**Controlling the density of BaAl4 (I4/mmm) with the biaxial strain in the (001) plane**

The question here is at which biaxial strain in the (001) plane the density of BaAl4 (I4/mmm) comes to 3.539 g/cm³, to within 0.007 g/cm³. Calculations with PBEsol in VASP are used to find it. The settings open to us are limited to -1.5, -0.75, 0, +0.75 and +1.5 %, so only these can be considered.

We start with 0 % and obtain 3.555 g/cm³.
We know that stretching a crystal usually lowers its density. With the current value too high, this points to +0.75 % as the next setting, and the run there gives 3.519 g/cm³.
No available setting meets the target of 3.539 g/cm³. It lies between the results for the neighbouring settings 0 % and +0.75 %, yet both miss it by more than the tolerance. The best we can offer is 0 %, which gives 3.555 g/cm³, and a linear interpolation puts the target at roughly +0.33 %.